The question addressed is which of 11 crystals that contain gallium reaches a band gap of 2.168 eV, within 0.090 eV. The band gap is obtained candidate by candidate from LDA calculations in GPAW 26.7.0. The calculations were performed on structures that had been relaxed with PBE beforehand.

For all candidates, the mean atomic mass is available in advance, as shown below.

```
candidate    structure  mean atomic mass (u)
YGaIn2N4            Cm                 55.54
AlGa5N6           P31m                 38.30
Ga2In2SbAs3       Amm2                 89.45
Ga2InP3         Cmc2_1                 57.86
TaGaO4          Cmc2_1                 52.44
Al5GaAs2P4          Pm                 39.86
GaHO2            P2_13                 25.68
Ga2TeS2         I4_1md                 66.23
TiGa6W            C2/m                 81.26
AlGa3As3P           Cm                 61.49
Al2Ga2SiO8        C2/m                 26.88
```

In earlier results for crystals that contain gallium, the crystals with a higher mean atomic mass mostly have a smaller band gap. The search makes use of this. The search begins with Ga2TeS2, which gives 1.794 eV. Since the result is too low, the search moves to a lower mean atomic mass. The candidate Ga2InP3, whose mean atomic mass is 57.86 u, gives 0.856 eV. For Ga2InP3 the result departs from the target rather than approaching it. The mean atomic mass therefore cannot be the sole guide, and further candidates are examined. As the result falls short of the target, the next candidate should have a lower mean atomic mass. AlGa5N6, at 38.30 u, is chosen and yields 2.211 eV. This result matches the target within the tolerance, so the crystal is the one being looked for. The search required three runs.